Screening crystals of space group I-42d for a given maximum zone-centre phonon frequency without LO shift

The task is to pick out, from 12 crystals of space group I-42d, a crystal whose maximum zone-centre phonon frequency without LO shift is 367.02 cm⁻¹ within 7.00 cm⁻¹. Candidates are run one after another with LDA in CP2K 2026.2. The table gives the mean atomic mass of every candidate, already known before the search.

<table>
<tr><th>candidate</th><th>mean atomic mass (u)</th></tr>
<tr><td>InCuSe2</td><td>84</td></tr>
<tr><td>Al2GeSe</td><td>51</td></tr>
<tr><td>CdGeAs2</td><td>84</td></tr>
<tr><td>ZnSnAs2</td><td>83</td></tr>
<tr><td>CaSiAs2</td><td>55</td></tr>
<tr><td>Zn2TeSe</td><td>84</td></tr>
<tr><td>ZnPbP2</td><td>84</td></tr>
<tr><td>AlCuSe2</td><td>62</td></tr>
<tr><td>ZnSnP2</td><td>62</td></tr>
<tr><td>TlAgSe2</td><td>118</td></tr>
<tr><td>In2AsP</td><td>84</td></tr>
<tr><td>In2BiAs</td><td>128</td></tr>
</table>

Past results for crystals of space group I-42d: where the mean atomic mass is higher, the maximum zone-centre phonon frequency without LO shift is mostly lower. Choosing candidates on that basis.

Run 1: CaSiAs2, with a maximum zone-centre phonon frequency without LO shift of 420.30 cm⁻¹. Result above target. Next candidate AlCuSe2, whose mean atomic mass of 62 u is higher. It gives 366.45 cm⁻¹. This is the crystal sought (target 367.02 cm⁻¹). Search stopped after two runs.